**Setting the biaxial strain in the (001) plane to match a wanted volume per atom for NaH (rock salt)**

At what biaxial strain in the (001) plane does NaH (rock salt) reach a volume per atom of 13.654 Å³, to within 0.040 Å³? To find out, we run r2SCAN calculations in GPAW at several settings. Only the following settings are available for runs: -1, 0, +1 and +2 %.

The first run, at +2 %, gives 14.152 Å³.

The current result is too high. It is known that stretching a crystal usually gives it more volume, so the search continues with 0 %. This gives 13.729 Å³.

The last step went the right way but not far enough, so we go further, to -1 %. It gives 13.520 Å³.

Neither -1 % nor 0 % gives a result within the tolerance, although the target 13.654 Å³ lies between them and no setting sits in between. We report 0 % as the closest, with 13.729 Å³. Drawing a straight line between the two results suggests the target would be reached near -0.4 %.